Here is our question. At which biaxial strain in the (110) plane does the volume per atom of CaLaAlO4 (I4mm) reach 12.66 Å³, within 0.03 Å³? We answer it with PBE calculations in VASP 6.6.1. Only the following settings can be chosen for a run: 0, +1, +2 and +3 %.

We begin at +1 %. The first run gives 12.50 Å³.

The current value is too low. Here the physics helps, since stretching a crystal usually gives it more volume. The next setting is therefore +2 %. It gives 12.66 Å³.

That is what we wanted. The target of 12.66 Å³ is reached within the tolerance, and the search ends after two runs.